To find which of 8 crystals that contain oxygen reaches a density of 5.36 g/cm³ (within 0.10 g/cm³), I ran PBEsol in VASP on one candidate after another. The table below gives the known mean atomic mass of each candidate.

| candidate | structure | mean atomic mass (u) |
|---|---|---|
| Mg2TiGeO6 | C2/m | 26.5 |
| SrHfRu2O6 | Fm-3m | 56.4 |
| Sr2ZrPbO6 | Pmm2 | 57.0 |
| SiPb6O8 | P6_3mc | 93.3 |
| Sr3ZnO4 | Cmmm | 49.0 |
| ZnGaAuO4 | R3m | 56.6 |
| PbBiClO2 | Cmcm | 96.7 |
| LuYTaNbO8 | P2 | 55.5 |

Earlier results for crystals that contain oxygen suggest that the density is mostly higher when the mean atomic mass is higher. That guided my choice.

1. First I calculated Sr2ZrPbO6 and got 6.42 g/cm³.
2. Since the value is too high, the next choice is Sr3ZnO4, whose mean atomic mass is lower at 49.0 u. The result is 5.30 g/cm³.

This is the one, and the search ends here.